The aim is to find the biaxial strain in the (0001) plane at which Si9Ge (R3m) has a density of 2.61 g/cm³, within 0.01 g/cm³. Each run is a Tersoff calculation in LAMMPS 22 Jul 2025. Calculations are limited to -3, -1.5, 0, +1.5 and +3 %.

Run 1, at 0 %: 2.67 g/cm³.

The current value is too high. Since stretching a crystal usually lowers its density, the next run uses +1.5 %, which gives 2.61 g/cm³. That meets the target of 2.61 g/cm³. Search complete.